## Reaching a target volume per atom for KAl2TlF8 (Cmmm) by adjusting the biaxial strain in the (001) plane

The target is a volume per atom of 13.423 Å³ for KAl2TlF8 (Cmmm). A deviation of up to 0.030 Å³ is acceptable. We change the biaxial strain in the (001) plane and calculate with PBEsol in VASP. Only the following settings can be chosen for a run: -1, 0, +1 and +2 %.

At +1 %, the first calculation yields 13.641 Å³. The current value is too high. Here the physics helps, since stretching a crystal usually gives it more volume. The next setting is therefore 0 %. It gives 13.434 Å³. We have hit the target within the tolerance. The search is over.